Among 10 crystals that contain zinc, we seek one with a band gap of 1.8 eV, allowing a deviation of 0.1 eV. Each candidate is calculated separately with PBE, using VASP. Earlier calculations supply the mean nearest-neighbour distance of the candidates, and the table below gathers these values.

| candidate | mean nearest-neighbour distance (Å) |
|---|---|
| Mg2Zn2SiGeO8 (Cm) | 1.826 |
| ZnPb2Cl6 (I4/mmm) | 2.681 |
| ZnCd3O4 (Pm-3m) | 2.348 |
| Zn8SeS7 (P3m1) | 2.364 |
| ZnCdSi (P-6m2) | 2.622 |
| MgZn5S6 (Cm) | 2.364 |
| Ta2Zn2O7 (C2/m) | 1.896 |
| Zn5HgO6 (P3m1) | 2.015 |
| Zn3Pt3Sn2 (Pm) | 2.592 |
| Li2ZnSi2O6 (P2) | 1.724 |

Earlier results for crystals that contain zinc show that those with a larger mean nearest-neighbour distance mostly have a smaller band gap, and this guided the choice of candidates. A first calculation, for Ta2Zn2O7, returns 3.4 eV. That result is too high, so the next candidate is a crystal with a larger mean nearest-neighbour distance: ZnCd3O4, whose mean nearest-neighbour distance is 2.348 Å. It gives 0.0 eV. Drawing a straight line through the two most recent results places the target near a mean nearest-neighbour distance of 2.109 Å. The nearest remaining candidate is Zn5HgO6 (2.015 Å), which yields 0.0 eV. The search therefore closed without finding a suitable crystal. Both the rule that guided it and the values obtained so far suggest a mean nearest-neighbour distance between 1.896 Å and 2.015 Å, yet none of the candidates still untried lies within those bounds. The value for Ta2Zn2O7, 3.4 eV, was the closest one reached.